Target: a band gap of 0.867 eV for CsZn4P3 (P4/mmm), within 0.009 eV. Variable: strain along [001] under uniaxial stress. Method: HSEsol in VASP 6.6.1. Geometry relaxation was done separately, with r2SCAN. The available settings are limited to -1.2, 0, +1.2 and +2.4 %.

The first run, at 0 %, gives 0.803 eV. The result falls short of the target, but one point does not fix the direction. Second run at +1.2 %: 0.868 eV. The result lies within tolerance. Total: two runs.